# In-plane stress of InP (zinc blende) as a function of biaxial strain in the (001) plane

Problem: find the biaxial strain in the (001) plane for which the in-plane stress of InP (zinc blende) equals 1.29 GPa within a tolerance of 0.20 GPa. Calculations use PBE+D4 in VASP 6.6.1. Consider only -2, -1, +1 and +2 %, since runs at any other setting are not possible here.

The run at +2 % returns 1.60 GPa.

The value so far is too high. Since more stretching needs more tensile stress, the next setting is -1 %. It gives -0.88 GPa.

The target is bracketed by -1 % and +2 %. At +1 %, inside this interval, the calculation gives 0.83 GPa.

The target 1.29 GPa is bracketed by the adjacent settings +1 % and +2 %, but no setting gives a result within the tolerance. Of the two, +2 % is closer, at 1.60 GPa. A linear estimate places the target at about +1.6 %.

All runs are tabulated below in the order performed.

| strain (%) | in-plane stress (GPa) |
|---|---|
| 2 | 1.60 |
| -1 | -0.88 |
| 1 | 0.83 |